## The in-plane stress of Ge7C (P3m1) as a function of biaxial strain in the (0001) plane: locating a target value

The aim here is to find the biaxial strain in the (0001) plane at which the in-plane stress of Ge7C (P3m1) comes to -3.1 GPa, within 0.3 GPa. Each step is a PBEsol calculation run in GPAW. Since calculations could be done at -1.6, -0.8, +0.8 and +1.6 % only, the question must be answered among these values.

A first calculation at -0.8 % yields -1.5 GPa.

At present the result is too high. We know that more stretching needs more tensile stress, and this points towards -1.6 %. That setting gives -3.1 GPa. Since this is within the tolerance of the target value, the search is complete after two runs.